This record asks which of 11 crystals of space group Pm-3m has a longitudinal speed of sound of 7.75 km/s, to within 0.10 km/s. The longitudinal speed of sound is calculated for one candidate at a time with SevenNet-0 in SevenNet 0.13.0.

Known values of mean atomic mass for all candidates:

```json
[
  {"candidate": "Mg3ZnO4", "mean atomic mass (u)": 25.29},
  {"candidate": "Ca4Te3Se", "mean atomic mass (u)": 77.76},
  {"candidate": "Ge4Te3Se", "mean atomic mass (u)": 94.04},
  {"candidate": "Al4AsP3", "mean atomic mass (u)": 34.47},
  {"candidate": "Sn4AsP3", "mean atomic mass (u)": 80.34},
  {"candidate": "Sr3PbO4", "mean atomic mass (u)": 66.76},
  {"candidate": "Ca3ZnSe4", "mean atomic mass (u)": 62.69},
  {"candidate": "Mn4Co8Pb3Sb", "mean atomic mass (u)": 89.66},
  {"candidate": "SrSn3Te4", "mean atomic mass (u)": 119.27},
  {"candidate": "V3CdN", "mean atomic mass (u)": 55.85},
  {"candidate": "Mg3CdN", "mean atomic mass (u)": 39.87}
]
```

Among crystals of space group Pm-3m, a higher mean atomic mass has mostly gone with a lower longitudinal speed of sound in earlier results. The search used this as a guide.

The first candidate is Ca4Te3Se, with a longitudinal speed of sound of 4.19 km/s. Too low. Moving to a lower mean atomic mass, the search takes Mg3ZnO4, at 25.29 u, which returns 7.75 km/s. That matches 7.75 km/s closely enough, so the search stops after two runs.